### Finding a crystal with a target mean nearest-neighbour distance among crystals that contain titanium

The task is to find which of 12 crystals that contain titanium has a mean nearest-neighbour distance of 2.570 Å, within 0.020 Å. The mean nearest-neighbour distance is calculated for one candidate at a time with RPBE in SIESTA.

For every candidate, the mean atomic mass is known beforehand and given below.

```
candidate              mean atomic mass (u)
TiNi2Pt (Heusler)                        90
TiWSi (P-62m)                            87
Ti3CoPd2Ge3 (Amm2)                       70
ZrTi3Si8 (Pmm2)                          38
HfTiCN (P4/mmm)                          63
Sr2Ti2Sb2OF2 (I4/mmm)                    63
Ti2O (CdI2 type)                         37
Hf2TiSnO8 (Cm)                           54
Sr2TiNbO6 (P4/mmm)                       41
Sr2TiSnO6 (P4/mmm)                       44
LiLaTi2O6 (I-42m)                        34
TiNiCuW (P4mm)                           88
```

The search is guided by a trend seen in earlier results for crystals that contain titanium. Those with a higher mean atomic mass mostly also have a larger mean nearest-neighbour distance.

We start with Sr2Ti2Sb2OF2, which gives 2.477 Å.

The target lies above this result, so the search continues with Ti3CoPd2Ge3, which has a higher mean atomic mass of 70 u. It yields 2.527 Å.

Too low, so we choose a higher mean atomic mass. The next candidate is TiWSi (87 u), which gives 2.580 Å.

Its result is within the tolerance, so the search stops here with this crystal as the answer.